We seek the biaxial strain in the (111) plane at which GaAl3As4 (P-43m) has a band gap of 0.557 eV, to within 0.030 eV, and we use PBE in VASP to find it. We can run the calculation only at 0, +1.5, +3 and +4.5 %.

At 0 %, the starting point, the calculation yields 1.022 eV.

An extreme setting starts the search, and its result exceeds the target. This leaves candidates on one side only. Among them, +1.5 % comes next and gives 0.843 eV.

A straight line through the last two runs reaches the target at about +3.9 %. The nearest available setting is +4.5 %, and it gives 0.496 eV.

With the target enclosed by the runs at +1.5 % and +4.5 %, we choose +3 % in between. It yields 0.665 eV.

Both +3 % and +4.5 %, two adjacent settings, miss the tolerance, although their results enclose the target 0.557 eV. The best available choice is +4.5 %, with 0.496 eV. Linear interpolation between the two results gives about +4.0 % as the point where the target lies.